Runs with LDA in SIESTA 5.4.2 are used to find the thickness of a film with (10-10) faces that brings the work function of MnPdTe2 (P-3m1) to 4.896 eV, within 0.006 eV. These calculations use structures previously relaxed with PBEsol. Calculations are available only at 3.6, 7.1, 10.7 and 14.3 Å.

The first result, at 14.3 Å, is 4.998 eV. At the first setting, which lies at one end of those available, the value is too high. It follows that the next candidate is 10.7 Å. This run gives 4.983 eV.

Continuing in the same direction, a run at 7.1 Å gives 4.898 eV. That is close enough to 4.896 eV. The search needed three runs in all.